### Locating the share of Ge replaced by Sn at which SiGe2C (Pmn2_1) attains a given volume per atom

Using PET-OMat-S in UPET, we determined the share of Ge replaced by Sn required for the volume per atom of SiGe2C (Pmn2_1) to equal 17.27 Å³ within 0.20 Å³. Runs are available at 0, 37.5, 50, 87.5 and 100 % and at no other settings.

At 50 %, the initial run gave a value of 17.56 Å³. With the value too high and only one run available, the direction was uncertain, so a second calculation was carried out at 100 %. It gave 19.36 Å³. A straight line through the last two points reaches the target at about 42 %. The nearest available setting is 37.5 %, which gave 17.14 Å³. The result is within the tolerance, and no further runs were needed. In total the search took three runs.